## Search for a target volume per atom among crystals that contain zirconium

Calculations with AM05 in VASP determine the volume per atom of 16 crystals that contain zirconium, one at a time, until one comes to 14.3 Å³, within 0.3 Å³.

The candidates and their known mean atomic masses are:

```
candidate	structure	mean atomic mass (u)
Li4ZrPbO6	C2	35.18
ZrHfTi2Si4	Pm	59.72
ZrHfSn2O6	R3m	60.31
ZrSnPb2O6	Fm-3m	72.03
Zr3HfO8	P-4m2	48.35
Zr5TiO6	P-6	50.00
Zr4PdPt3Ge4	P-43m	112.26
Zr3Mn3Sn2	P-6m2	84.49
Zr2Ag	I4/mmm	96.77
ZrRuSb	P31m	104.68
ZrVN2	P-6m2	42.55
ZrTi5O6	P-62m	35.55
Zr3HfO8	Pm-3m	48.35
Sr2ZrTaO6	P4/mmm	54.34
Ba2ZrSnO6	P4/mmm	58.06
ZrRuAs	P-62m	89.07
```

Earlier results for crystals that contain zirconium show that those with a higher mean atomic mass mostly have a larger volume per atom. This trend guided the choice of candidates. The search starts with Sr2ZrTaO6, which gives 13.6 Å³. Since the value is below the target, ZrHfSn2O6 is chosen for its higher mean atomic mass of 60.31 u. Its result is 14.3 Å³. The search ends with this crystal, which meets the target of 14.3 Å³ after two runs.